Which of 10 crystals that contain oxygen has a density of 7.0 g/cm³, within 0.1 g/cm³? The density is calculated with r2SCAN in VASP, one candidate at a time.

The following table gives the known mean atomic mass of every candidate.

```
candidate,mean atomic mass (u)
MgZrTiO5 (Amm2),30.4
YAlO3 (R32),32.8
MgZn3Si2Ge2O12 (P1),30.7
CaHf2PbO6 (P4/mmm),70.0
Zr2TiPb3O9 (Pm),66.4
SrCa2P2O8 (R-3m),27.5
ZrHfSn2O6 (P4mm),60.3
TiO (P-62m),31.9
KNaSb2O6 (R3),40.2
Sr2HfNbO6 (P4/mmm),54.3
```

Earlier results for crystals that contain oxygen show that those with a higher mean atomic mass mostly have a higher density. This guides the choice of candidates. First, MgZrTiO5 is calculated, with a density of 4.1 g/cm³. A candidate with a higher mean atomic mass should bring the value up. The next one is ZrHfSn2O6, whose mean atomic mass is 60.3 u, and it gives 7.0 g/cm³. With a result this close to 7.0 g/cm³, this crystal is the one looked for, and the search is complete.